Finding a crystal with a given maximum zone-centre phonon frequency without LO shift among crystals of the NiAs type

Our goal is a crystal with a maximum zone-centre phonon frequency without LO shift of 610 cm⁻¹, allowing 8 cm⁻¹ either way. There are 13 crystals of the NiAs type to choose from, and each calculation, done with LDA in VASP, covers one of them. From earlier calculations we already know the mean nearest-neighbour distance of every candidate:

```
candidate  mean nearest-neighbour distance (Å)
CoTe                                    2.5581
AuSn                                    2.7966
GaN                                     2.1107
PdSn                                    2.7017
TiS                                     2.4317
PdTe                                    2.7642
BaS                                     3.1443
NiTe                                    2.5922
CoS                                     2.2695
TaS                                     2.4867
RhSn                                    2.6455
ZrSe                                    2.7098
ZrTe                                    2.8826
```

For crystals of the NiAs type, earlier results show the mean nearest-neighbour distance and the maximum zone-centre phonon frequency without LO shift mostly moving in opposite directions, so a larger mean nearest-neighbour distance suggests a lower maximum zone-centre phonon frequency without LO shift. That guides our choice.

1. The first candidate is TiS. Its maximum zone-centre phonon frequency without LO shift comes out as 372 cm⁻¹.
2. Being below the target, the result points to a smaller mean nearest-neighbour distance. For GaN (mean nearest-neighbour distance 2.1107 Å), the calculation gave 615 cm⁻¹.

So this crystal is the one we were looking for.